The aim was to find which of 14 oxygen vacancies had a defect formation energy of 5.10 eV, within 0.20 eV. The defect formation energy was calculated for one candidate at a time with r2SCAN in the unnamed code.

Each candidate's maximum shift of a host atom, as obtained in earlier calculations, is given in the following table.

| candidate | crystal structure | defect | max. shift of a host atom (Å) |
|---|---|---|---|
| CuO | P4_2/mmc | O vacancy, cell of 31 atoms | 0.14 |
| Lu4NbAlO10 | Cc | O vacancy (site 4 of 10), cell of 31 atoms | 0.23 |
| SnSiO4 | C222_1 | O vacancy (site 2 of 2), cell of 23 atoms | 0.50 |
| Si6GeSnO16 | C2 | O vacancy (site 3 of 8), cell of 23 atoms | 0.92 |
| Al2CoO4 | spinel | O vacancy, cell of 55 atoms | 0.34 |
| Mg2Al3GaO8 | R-3m | O vacancy (next to 3 Al and 1 Mg), cell of 27 atoms | 0.14 |
| Al3GaO6 | Cm | O vacancy (site 5 of 6), cell of 39 atoms | 0.19 |
| Ti6NO | P-31c | O vacancy, cell of 63 atoms | 0.02 |
| InBO3 | R-3c | O vacancy, cell of 39 atoms | 0.40 |
| Ti2ZnCdO6 | R3 | O vacancy (3-fold site), cell of 39 atoms | 0.63 |
| SiGeSn2O8 | Cmm2 | O vacancy (site 3 of 4), cell of 23 atoms | 0.33 |
| Na2MoO4 | spinel | O vacancy, cell of 27 atoms | 0.33 |
| MnAl2O4 | spinel | O vacancy, cell of 55 atoms | 0.33 |
| Ba2Hg3Pd7O14 | C2/m | O vacancy (site 5 of 5), cell of 25 atoms | 0.41 |

The search drew on earlier results for oxygen vacancies, in which a larger maximum shift of a host atom mostly coincided with a lower defect formation energy.

For the O vacancy in Si6GeSnO16, the first candidate, the result was 4.06 eV. The result lay below the target. The next candidate, the O vacancy in Ti2ZnCdO6, had a smaller maximum shift of a host atom (0.63 Å) and gave 5.15 eV. It matched 5.10 eV within the tolerance, which identified it as the crystal looked for. The search took two runs.